Finding a target ionisation energy among films with (010) faces that contain tin

We look for an ionisation energy of 4.35 eV, within 0.10 eV, among 11 films with (010) faces that contain tin. Each candidate is calculated in turn with PBEsol in VASP. All structures used here come from an earlier relaxation with PBE. From previous calculations, the band gaps of the candidates are:

```json
[
  {"candidate": "Ge2SnN4(010)", "crystal structure": "P2_1/m", "film": "8.1 Å", "band gap (eV)": 0.16},
  {"candidate": "GeSnO4(010)", "crystal structure": "Cmmm", "film": "6.6 Å", "band gap (eV)": 1.22},
  {"candidate": "Si3GeSn2(010)", "crystal structure": "Cm", "film": "8.2 Å, H-capped", "band gap (eV)": 0.84},
  {"candidate": "HfSnO4(010)", "crystal structure": "Cmmm", "film": "13.8 Å", "band gap (eV)": 1.63},
  {"candidate": "Si2Sn(010)", "crystal structure": "Imm2", "film": "18.6 Å, H-capped", "band gap (eV)": 0.42},
  {"candidate": "Sn2Pb3S5(010)", "crystal structure": "C2/m", "film": "8.4 Å", "band gap (eV)": 1.09},
  {"candidate": "SiGe3Sn2(010)", "crystal structure": "Cm", "film": "6.4 Å, H-capped", "band gap (eV)": 1.14},
  {"candidate": "GeSnTeS(010)", "crystal structure": "Cm", "film": "6.3 Å", "band gap (eV)": 0.51},
  {"candidate": "BaAg2SnSe4(010)", "crystal structure": "I222", "film": "11.6 Å", "band gap (eV)": 1.05},
  {"candidate": "Sn3Te2(010)", "crystal structure": "P2_1/m", "film": "6.0 Å", "band gap (eV)": 0.18},
  {"candidate": "GeSnN2(010)", "crystal structure": "Ima2", "film": "11.7 Å", "band gap (eV)": 0.58}
]
```

To choose among the candidates, we use what earlier results show for films with (010) faces that contain tin: a larger band gap mostly comes with a higher ionisation energy.

We start with HfSnO4(010). Its ionisation energy comes out as 7.35 eV. The result is too high. We move to a crystal with a smaller band gap, Si2Sn(010) (0.42 eV), which gives 4.40 eV. This crystal is the one that was looked for, so the search stops here.